Searching among point defects in crystals that contain titanium for a crystal with a chosen substitution energy

This search looks among 13 point defects in crystals that contain titanium for a substitution energy of 1.9 eV within 0.2 eV. Each candidate is calculated in turn with PBEsol in the unnamed code.

Each candidate's distance to the site's neighbours, taken from earlier calculations, appears in the following table.

```
candidate,crystal structure,defect,mean distance to neighbours (Å)
ZrTiO4,Pmc2_1,"N-doped, cell of 24 atoms",2.057
TiAlCu2,Heusler,"Ag-doped, cell of 32 atoms",2.662
Ti4TaAl2C3,R3m,"Cl-doped, cell of 40 atoms",2.268
TiCr2,cubic Laves,"Ta-doped, cell of 24 atoms",2.853
Ti2Pt2SiGe,P-4m2,"Cu-doped, cell of 24 atoms",2.488
TiTaCN,R3m,"F-doped, cell of 28 atoms",2.384
TiO2,Pnma,"Se-doped, cell of 24 atoms",2.460
NaTiO2,R3m,"Pb-doped, cell of 28 atoms",2.405
TiAl4Mo,Amm2,"Ga-doped, cell of 36 atoms",2.799
Ti2Cu,I4/mmm,"Nb-doped, cell of 27 atoms",2.801
PbTiO3,P4mm,"Te-doped, cell of 40 atoms",2.493
TiNbAl12W2,I4/mmm,"Ga-doped, cell of 32 atoms",2.785
TiSi,Pnma,"Sn-doped, cell of 32 atoms",2.684
```

Guiding the choice is a rule from earlier results for point defects in crystals that contain titanium: as distance to the site's neighbours rises, substitution energy mostly falls.

Starting with Pb-doped NaTiO2, the calculation gives 5.8 eV. Since the result is above the target, Nb-doped Ti2Cu is chosen next for its larger distance to the site's neighbours of 2.801 Å. Its result is 0.5 eV. From the last two results, a straight line points to a distance to the site's neighbours of about 2.696 Å. Closest to that is Sn-doped TiSi, with 2.684 Å, which gives 1.9 eV. That matches 1.9 eV closely enough, so the search stops after three runs.